Which of 14 crystals of two elements has a mean nearest-neighbour distance of 2.5106 Å, within 0.0300 Å? The mean nearest-neighbour distance is calculated with PET-MAD-S 1.6 in UPET, one candidate at a time.

For every candidate, the mean atomic mass is known in advance:

| candidate | structure | mean atomic mass (u) |
|---|---|---|
| TiGe | P-3m1 | 60.2 |
| MoSn2 | P6_222 | 111.1 |
| Cu3Ir | Cu3Au type | 95.7 |
| WAs2 | C2/m | 111.2 |
| Li3Ga2 | R-3m | 32.1 |
| InSb | rock salt | 118.3 |
| BiSe | rock salt | 144.0 |
| Al4Cu15 | P4/mmm | 55.8 |
| CoSi2 | fluorite | 38.4 |
| Cs2Te | Pnma | 131.1 |
| BiSb | zinc blende | 165.4 |
| Na2Au3 | Immm | 127.4 |
| TiW4 | Fmmm | 156.6 |
| NaBr | CsCl type | 51.4 |

For crystals of two elements, earlier results indicate that the mean nearest-neighbour distance is mostly larger where the mean atomic mass is higher, which informs the choice of candidate. For the first candidate, InSb, the result is 3.0385 Å. Since the result is too high, TiGe is chosen for its lower mean atomic mass (60.2 u). It gives 2.5015 Å. This matches the target of 2.5106 Å within the tolerance, and after two runs the crystal sought has been found.